At what biaxial strain in the (010) plane does NiCu4AgSn2 (Pm) have a volume per atom of 15.147 Å³, within 0.020 Å³? This is determined by calculation, using SevenNet-0 in SevenNet. The settings that can be calculated are -1, 0, +1 and +2 %. Values in between cannot be run.

At 0 % the result is 14.928 Å³.
It is known that stretching a crystal usually gives it more volume. As the present value is too low, the next run uses +1 %, which returns 15.031 Å³.
On a linear estimate the target lies at roughly +2.1 %, so the next run was at +2 %. It gives 15.142 Å³.
The search is complete after three runs: +2 %, with a value of 15.142 Å³.